Which strain along a shortest lattice vector under uniaxial stress gives Pt3TeSe4S (single layer) a band gap of 1.117 eV, within 0.010 eV? We answer this with PBEsol calculations in GPAW. Runs are available at -0.8, 0, +0.8 and +1.6 % and at no other setting, so the answer must be one of these.

We start with -0.8 % and obtain 0.977 eV. Our first choice is the setting at one end of the range, and the result is too low. Only one side is left to search. We continue with +0.8 %, which gives 1.122 eV. We are now within the tolerance, so no further run is needed. The search takes two runs in total. If we interpolate between the runs, exactly 1.117 eV lies at about +0.745 %.